**Finding the biaxial strain in the (001) plane that gives NaLi2CuO2 (I4mm) the wanted volume per atom**

The question was which biaxial strain in the (001) plane brings the volume per atom of NaLi2CuO2 (I4mm) to 11.66 Å³, give or take 0.05 Å³. I answered it with SevenNet-l3i5 runs in SevenNet. The calculations can only be done at -3, -1.5, 0, +1.5 and +3 %, so those are the values to pick from.

The starting point was 0 %, which gave 12.13 Å³.

The value is too high. From physics, stretching a crystal usually gives it more volume. So the next run uses -3 %. The result is 11.66 Å³.

This lies within the tolerance of the target. The search took two runs.